Finding the volume per atom at which Re (Pm-3m) reaches a given pressure

The task is to determine at which volume per atom the pressure of Re (Pm-3m) comes to -3 GPa within 4 GPa. Each run is a PBE calculation in VASP. Runs are available only at 13.183, 15.216, 17.138, 17.871 and 19.245 Å³, and no intermediate settings may be used.

A first calculation at 15.216 Å³ yields 39 GPa.

At this stage the value is too high. It is known that a smaller volume means a higher pressure, and so the setting 17.138 Å³ should bring the value closer to the target. The run gives -1 GPa. The result is within the tolerance of the target, so we stop here, having made two runs.